For Al4Se3S (P3m1), the minimum direct gap depends on the biaxial strain in the (0001) plane. The search seeks a minimum direct gap of 1.870 eV, within 0.040 eV. The calculations use VASP with PBE+D3(BJ). The possible settings are -1.5, 0, +1.5 and +3 %. Values between them were not calculated.

A first calculation at +3 % yields 1.533 eV.

A result that is too low at an extreme setting leaves settings on one side only. The search therefore continued with 0 %. This run gave 2.219 eV.

The last two runs define a straight line. It meets the target at about +1.5 %. The next run is at +1.5 %, the nearest setting. The result is 1.866 eV.

This is within the tolerance, and the search ended.